This search covers 9 films that contain cadmium. The target is an ionisation energy of 6.035 eV, within 0.020 eV, and each candidate gets its own PBE+D3 run in SIESTA. Earlier calculations give the band gap of each candidate. They are listed below.

| candidate | crystal structure | film | band gap (eV) |
|---|---|---|---|
| CdSO4(100) | Pmn2_1 | 6.6 Å | 2.6 |
| CdHgTeS(11-20) | R3m | 4.4 Å | 1.8 |
| Cd2PI(11-20) | R3m | 8.7 Å | 1.5 |
| Cd4SeS3(010) | Cm | 4.2 Å | 2.5 |
| CdS(110) | zinc blende | 6.2 Å | 1.9 |
| MgZn3CdSe5(11-20) | R3m | 4.1 Å | 2.7 |
| CdHgSeS(11-20) | R3m | 4.2 Å | 1.8 |
| ZnCdTeSe(11-20) | R3m | 6.4 Å | 1.6 |
| CdO(110) | zinc blende | 5.4 Å | 0.9 |

Earlier results show a trend for films that contain cadmium. A larger band gap usually comes with a higher ionisation energy. We choose candidates with this in mind.

We calculate CdO(110) first and get 5.490 eV.

Below target. ZnCdTeSe(11-20) has a larger band gap, 1.6 eV, and gives 5.417 eV.

ZnCdTeSe(11-20) does not follow the rule of thumb and lands further off. The band gap is not the whole story. We go on. Since the result is too low, the next candidate has a larger band gap: CdS(110), at 1.9 eV, giving 5.709 eV.

This is too low, so we pick a crystal with a larger band gap: Cd4SeS3(010), at 2.5 eV. It gives 6.030 eV.

That is the crystal we were after. The search ends.